## Search among crystals of space group R3c for a wanted minimum direct gap

This search went through 10 crystals of space group R3c to find one with a minimum direct gap of 7.77 eV, within 0.20 eV, with the minimum direct gap obtained for each candidate in turn from G0W0@PBE calculations in VASP 6.6.1. Before these calculations, the structures were relaxed with PBE.

The known mean atomic mass of each candidate is given below.

| candidate | mean atomic mass (u) |
|---|---|
| ZnGeO3 | 37 |
| ScGaO3 | 33 |
| ScAlO3 | 24 |
| MgSiO3 | 20 |
| LiTaO3 | 47 |
| ScBiO3 | 60 |
| LiNbO3 | 30 |
| AlInO3 | 38 |
| MgPbO3 | 56 |
| ScInO3 | 42 |

Earlier results for crystals of space group R3c showed that those with a higher mean atomic mass mostly had a smaller minimum direct gap, and this guided the choice of candidates. We started with ScBiO3, which gave 4.15 eV. Because the last result was too low, ZnGeO3, with a lower mean atomic mass of 37 u, was calculated next and gave 2.99 eV. ZnGeO3 did not follow the rule of thumb, and its result ended further from the target. The mean atomic mass therefore did not fully decide the outcome, and we carried on. With the result too low, we chose ScAlO3, whose mean atomic mass of 24 u was lower. Its calculation gave 7.37 eV. The last two results, joined by a straight line, suggested a mean atomic mass of about 23 u. The next run was therefore for MgSiO3, at 20 u, and gave 7.80 eV. That result matched 7.77 eV within the tolerance, so the search stopped after four runs.